I need the share of Pt replaced by Au at which Pt (fcc) has a shear modulus of 32.3 GPa, with a tolerance of 1.0 GPa. To find it I ran MACE-MPA-0 calculations in MACE at several settings. I can run the calculation at 0, 25, 50, 75 and 100 % and at no other setting.

Starting point: 100 %, with a result of 19.5 GPa. I began at one end of the available settings. The value was too low, so the only settings left to try were on one side, and I continued with 75 %. It gave 31.8 GPa. The result is within tolerance of the target, so no further runs are needed. Total: two runs.